### Finding the strain along [1-100] under uniaxial stress at which MgZnSe2 (P3m1) has the wanted uniaxial stress

The question for MgZnSe2 (P3m1) is at which strain along [1-100] under uniaxial stress its uniaxial stress reaches 0.41 GPa, within 0.06 GPa. We answer it with MACE-MPA-0 calculations in MACE. The calculations can be done at -1, -0.5, +0.5 and +1 % and at no other settings.

The search begins at −1 %, with a result of −0.56 GPa. Our current value was too low. Physics helps here: more stretching needs more tensile stress. That fixes the side of the next setting, −0.5 %, and the run there gave −0.28 GPa. A straight line through the last two runs reaches the target at about +0.73 %. The nearest setting available is +0.5 %, and it gives 0.28 GPa. Since the last step did not go far enough, the next setting is +1 %, further in the same direction, with a result of 0.56 GPa. The search ends without a match. The target, 0.41 GPa, falls between the results for the neighbouring settings +0.5 % and +1 %, and both lie outside the tolerance. We report +0.5 %, with 0.28 GPa, as the closest. A linear interpolation suggests the target would be reached at about +0.73 %.